We search among 11 crystals of space group C2/c for a crystal with a formation energy of −1.56 eV/atom, within 0.09 eV/atom. We calculate the formation energy for one candidate at a time with PBEsol in VASP. All candidates come with a known mean atomic mass, given in the following table.

```
candidate  mean atomic mass (u)
LiVO3                        21
Pd3Ir                       128
MgTiO3                       24
MgH2SO5                      15
AlInSe2                      75
PbSeO4                       58
NiAs2                        70
Pb2TeO5                      78
Sc3GaN4                      33
SnPb2TeS2                   121
TaW2Mo                      161
```

Among crystals of space group C2/c, earlier results indicate that the mean atomic mass and the formation energy mostly rise together, with a higher mean atomic mass pointing to a higher formation energy. This guides the search. LiVO3 comes first, with a calculated formation energy of −2.41 eV/atom. The result lies below the target, which points to PbSeO4 with its higher mean atomic mass of 58 u. It yields −0.93 eV/atom. A straight line through the last two results puts the target at a mean atomic mass of about 42 u. Of the remaining candidates, Sc3GaN4 comes closest (33 u) and gives −1.57 eV/atom. This crystal fulfils the criterion, which concludes the search.